Among 14 crystals of three elements, I look for one with a transverse speed of sound of 2.4 km/s, within 0.1 km/s, calculating one candidate at a time with PET-OMat-S in UPET 0.3.1. The volume per atom of each candidate is known from earlier calculations and appears in the table below.

| candidate | structure | volume per atom (Å³) |
|---|---|---|
| GaAlN2 | P3m1 | 11.19 |
| ZrWN2 | Pmma | 11.25 |
| Na2VF6 | P-31m | 13.41 |
| NiCuSn | I4/mmm | 15.03 |
| Ta2Nb3Mo | P-3m1 | 17.82 |
| VWGe4 | Pmc2_1 | 15.83 |
| YNbC2 | R-3m | 13.31 |
| TiMoSi2 | R-3m | 15.99 |
| TaCo2O4 | Imma | 11.62 |
| NiPd2Rh | Pmm2 | 14.02 |
| TiNb4N5 | C2/m | 10.79 |
| Si14SnC | P-42m | 19.58 |
| SiCN2 | Pmn2_1 | 9.15 |
| In7Au4Bi | Amm2 | 25.66 |

I let earlier results for crystals of three elements guide the choice. In those, the transverse speed of sound is mostly lower where the volume per atom is larger.

The first candidate is Ta2Nb3Mo, with a transverse speed of sound of 1.5 km/s. That is too low, so I take a crystal with a smaller volume per atom next: NiCuSn, whose volume per atom is 15.03 Å³. It gives 2.3 km/s. This lies within the tolerance, so the search ends with this crystal after two runs.